Our task is to find the strain along [100] under uniaxial stress at which MnCdS2 (Cm) has a band gap of 1.183 eV, within 0.004 eV. Calculations with PBE, run in GPAW, will answer it. The choice is restricted to -1.2, 0, +1.2 and +2.4 %, since these are the only settings at which a run can be made.

Our first calculation is made at +2.4 %. It gives 1.096 eV.

An extreme setting was used first, and it produced a value below what we want. The search can only go one way from there. The next run, with 0 %, gives 1.164 eV.

A straight line through the last two runs reaches the target at about −0.7 %. The nearest setting available is −1.2 %, which gives 1.186 eV.

This meets the tolerance, and no further runs are needed.

The table below lists all runs described above, in the order in which they were carried out.

```
strain (%)  band gap (eV)
2.4                 1.096
0                   1.164
−1.2                1.186
```